Among 13 crystals of space group Imma, we look for one with a maximum zone-centre phonon frequency without LO shift of 249.1 cm⁻¹, within 8.0 cm⁻¹. Each candidate is calculated in turn with PET-MAD-S 1.6 in UPET 0.3.1.

The table lists the mean nearest-neighbour distance of every candidate, taken from earlier calculations.

```json
[
  {"candidate": "ZrAlAu", "mean nearest-neighbour distance (Å)": 2.791},
  {"candidate": "ZrSnSe4", "mean nearest-neighbour distance (Å)": 2.700},
  {"candidate": "Ge2SnN4", "mean nearest-neighbour distance (Å)": 1.959},
  {"candidate": "CdCuAg", "mean nearest-neighbour distance (Å)": 2.680},
  {"candidate": "MgCuAg", "mean nearest-neighbour distance (Å)": 2.684},
  {"candidate": "PdMoS4", "mean nearest-neighbour distance (Å)": 2.409},
  {"candidate": "PtSnSe4", "mean nearest-neighbour distance (Å)": 2.558},
  {"candidate": "PtSnS4", "mean nearest-neighbour distance (Å)": 2.431},
  {"candidate": "NbMo", "mean nearest-neighbour distance (Å)": 2.760},
  {"candidate": "PtMoS4", "mean nearest-neighbour distance (Å)": 2.407},
  {"candidate": "PtSnTe4", "mean nearest-neighbour distance (Å)": 2.751},
  {"candidate": "HfVRe", "mean nearest-neighbour distance (Å)": 2.735},
  {"candidate": "PdPbS2", "mean nearest-neighbour distance (Å)": 2.462}
]
```

Earlier results for crystals of space group Imma show that those with a larger mean nearest-neighbour distance mostly have a lower maximum zone-centre phonon frequency without LO shift. This guides the choice among the candidates.

Starting with NbMo, we obtain a maximum zone-centre phonon frequency without LO shift of 210.7 cm⁻¹. To raise the result, we choose ZrSnSe4, whose mean nearest-neighbour distance of 2.700 Å is smaller. The calculation gives 251.6 cm⁻¹. This result lies within the tolerance, which identifies the crystal being searched for.